Which biaxial strain in the (001) plane gives Zr3GeO8 (I-42m) the wanted mean nearest-neighbour distance

To find the biaxial strain in the (001) plane at which the mean nearest-neighbour distance of Zr3GeO8 (I-42m) is 1.9761 Å, within 0.0010 Å, I ran a series of calculations with PET-OMat-S+D3(BJ) in UPET. The settings open to us are 0, +0.8, +1.6 and +2.4 %, and no other values can be run.

The first run, at 0 %, gave 1.9537 Å. Since the value was too low and stretching a crystal usually moves its atoms apart, the sensible next step was +0.8 %. It gave 1.9608 Å.

A linear estimate from the last two runs gives roughly +2.52 %, and since +2.4 % is the nearest available setting, I ran that and obtained 1.9756 Å. Since this lies within the tolerance, the search was complete after three runs.